This part of the work searches over pressure for ZrSiO4 (R-3m) until its mean nearest-neighbour distance matches 1.745 Å to within 0.001 Å, using WC calculations in SIESTA. Only 0, 2, 4 and 6 GPa are open to us as settings for the runs.

The first run, at 0 GPa, gives 1.754 Å.

Our current value is too high, and pressure usually brings the atoms closer together. That tells us which side to search, so the next setting was 4 GPa, giving 1.736 Å.

From the last two points, a straight line hits the target at roughly 2.0 GPa. The closest setting on offer is 2 GPa, with a result of 1.745 Å.

This meets the target of 1.745 Å within the tolerance, and the search is finished.